Search for the biaxial strain in the (001) plane that gives AlSb (zinc blende) the wanted band gap

At which biaxial strain in the (001) plane does the band gap of AlSb (zinc blende) reach 1.743 eV, within 0.010 eV? This was determined with GLLB-SC calculations in GPAW 26.7.0. The geometries used here come from an earlier relaxation with PBEsol. At 0, +0.5, +1 and +1.5 %, and at no other setting, runs could be performed.

The search begins at 0 %, where the result is 2.025 eV. The first run was made at one end of the available range, and its result was too high. Only settings on one side of it therefore remain, and the next run uses +0.5 %, which gives 1.937 eV. Next, +1.5 % is chosen as the available setting nearest to +1.60 %, where a straight line through the last two results meets the target. It gives 1.745 eV. With 1.745 eV at +1.5 %, the target is met after three runs.